There are 10 crystals that contain tin to choose from, and the target is a band gap of 0.58 eV, within 0.10 eV. Each candidate gets its own HSEsol calculation in VASP. Before these calculations, the crystal structures had been relaxed with PBEsol.

Already on hand for all candidates is the mean atomic mass, given below.

```json
[
  {"candidate": "FeAg2SnS4", "structure": "Fmm2", "mean atomic mass (u)": 65},
  {"candidate": "ScSnSe2I", "structure": "I-4m2", "mean atomic mass (u)": 90},
  {"candidate": "Ge2SnTe3", "structure": "P-3m1", "mean atomic mass (u)": 108},
  {"candidate": "Cs2SnI6", "structure": "Fm-3m", "mean atomic mass (u)": 127},
  {"candidate": "In2Cd3SnO8", "structure": "Cm", "mean atomic mass (u)": 58},
  {"candidate": "HgSn3Te3Se", "structure": "Amm2", "mean atomic mass (u)": 127},
  {"candidate": "Si2SnO6", "structure": "C222", "mean atomic mass (u)": 30},
  {"candidate": "CdCo2SnO6", "structure": "R3", "mean atomic mass (u)": 44},
  {"candidate": "HfSn3O8", "structure": "I-42m", "mean atomic mass (u)": 55},
  {"candidate": "Cd2GeSnP4", "structure": "Fmm2", "mean atomic mass (u)": 68}
]
```

Among crystals that contain tin, a higher mean atomic mass has mostly gone together with a smaller band gap in earlier results, and that pattern guides the search.

Starting with Si2SnO6, the calculation gives 5.09 eV. Above the target, then. Next in line is Cs2SnI6, chosen for its higher mean atomic mass of 127 u, and it gives 0.65 eV. This crystal fits, and the search ends here.